## Adjusting pressure to reach a set density for Nb2ZnSe6 (P4_2/mnm)

Objective: a density of 5.895 g/cm³ ± 0.030 g/cm³ for Nb2ZnSe6 (P4_2/mnm), reached by adjusting the pressure. Method: PBEsol, run in CP2K. Runs can only be made at the following settings: 0, 2, 4, 6 and 8 GPa.

The initial calculation is made at 0 GPa and returns 5.748 g/cm³. The result so far is too low, and pressure raises the density. On that basis the search continues with 4 GPa, which returns 6.021 g/cm³. A straight line through the last two runs reaches the target at about 2.2 GPa. The nearest available setting, 2 GPa, gives 5.891 g/cm³. This is within tolerance of the target, and the search ends.